The aim here is to find the biaxial strain in its plane at which GeSe (single layer) has a mean nearest-neighbour distance of 2.5133 Å, give or take 0.0010 Å. Each run uses PBEsol in Quantum ESPRESSO. The available settings are limited to -3, -1.5, 0, +1.5 and +3 %.

First up is 0 %, giving 2.5040 Å. That is below the target, and a single run does not show which way to move, so a second run is made at +1.5 %. It gives 2.4984 Å.

By a linear estimate from the last two points, the target sits at about −2.5 %. The run at −3 %, the closest available, gives 2.5134 Å. That is within tolerance of the target, so the search stops here after three runs.